The question here is which of 14 crystals of space group P3m1 that contain selenium reaches a maximum zone-centre phonon frequency without LO shift of 296.2 cm⁻¹, within 7.0 cm⁻¹. Candidates are calculated one after the other with r2SCAN, using the unnamed code. Listed below is the mean nearest-neighbour distance for each candidate, known from calculations carried out earlier.

| candidate | mean nearest-neighbour distance (Å) |
|---|---|
| ZnCdTeSe | 2.607 |
| Cd5HgTe4Se2 | 2.757 |
| HgPbTeSe | 2.809 |
| MgZn3SeS3 | 2.366 |
| Zn5HgSe2S4 | 2.364 |
| Zn5CdSe2S4 | 2.363 |
| MgCd5Se6 | 2.635 |
| Cd4Te2SeS | 2.677 |
| Cd3SeS2 | 2.568 |
| Hg2TeSe | 2.722 |
| CdHgTeSe | 2.720 |
| Cd2Hg2Te3Se | 2.778 |
| Zn2Cd2SeS3 | 2.421 |
| Mg2ZnCdSe4 | 2.541 |

Within crystals of space group P3m1 that contain selenium, previous results show an opposite trend between the two properties: as the mean nearest-neighbour distance increases, the maximum zone-centre phonon frequency without LO shift mostly decreases. The next candidate is chosen with this in mind.

For the first candidate, MgZn3SeS3, the calculation gives 381.8 cm⁻¹.

That is above the target. The next candidate therefore has a larger mean nearest-neighbour distance: Mg2ZnCdSe4, at 2.541 Å, which gives 321.3 cm⁻¹.

A linear estimate from the last two results places the target near a mean nearest-neighbour distance of 2.614 Å. The closest remaining candidate is ZnCdTeSe, at 2.607 Å. It gives 182.5 cm⁻¹.

By a linear estimate from the last two results, the target corresponds to a mean nearest-neighbour distance near 2.553 Å. The closest remaining candidate is Cd3SeS2 (2.568 Å), which yields 291.4 cm⁻¹.

The search stops here, since this crystal is the one that was looked for.